### Identifying a crystal with a set density among crystals that contain cadmium

One at a time, 13 crystals that contain cadmium are calculated with Stillinger-Weber in LAMMPS until one gives a density of 5.480 g/cm³ within 0.060 g/cm³.

The table below lists the known mean atomic mass of every candidate.

| candidate | structure | mean atomic mass (u) |
|---|---|---|
| Cd6SeS5 | Cm | 76 |
| Zn2Cd3Te3S2 | R3m | 91 |
| Zn2CdHg3Te6 | Cm | 134 |
| Cd3HgTe4 | Pm | 131 |
| CdHgS2 | Pmc2_1 | 94 |
| Zn2CdTe3 | Cm | 104 |
| Zn2CdSe3 | Cc | 80 |
| Cd4TeSeS2 | Pm | 90 |
| Cd4Te3Se | Pmm2 | 114 |
| Zn3Cd2Te5 | R3m | 106 |
| CdTe | P3_221 | 120 |
| Zn4Cd2Se3S3 | Cm | 68 |
| Cd6Te5S | P-4m2 | 112 |

For crystals that contain cadmium, earlier results show that a higher mean atomic mass mostly goes with a higher density. This trend guides the choice of the next candidate.

The first candidate, Cd4Te3Se, gives a density of 5.855 g/cm³.

Since the value is too high, Zn2CdTe3 is tried next, having a lower mean atomic mass of 104 u. It yields 5.751 g/cm³.

Next is CdHgS2, whose mean atomic mass of 94 u is lower. Its result is 6.267 g/cm³.

The result for CdHgS2 moved away from the target, against the rule of thumb, so mean atomic mass is not the only factor. The search continues. A lower mean atomic mass is needed, and Zn4Cd2Se3S3 (68 u) is calculated next, returning 4.954 g/cm³.

Since the value is too low, Cd4TeSeS2 is tried next, having a higher mean atomic mass of 90 u. It yields 5.408 g/cm³.

Linear estimation from the latest pair suggests a mean atomic mass near 93 u, so Zn2Cd3Te3S2 (91 u) is next, yielding 5.516 g/cm³.

This identifies the crystal sought, which concludes the search.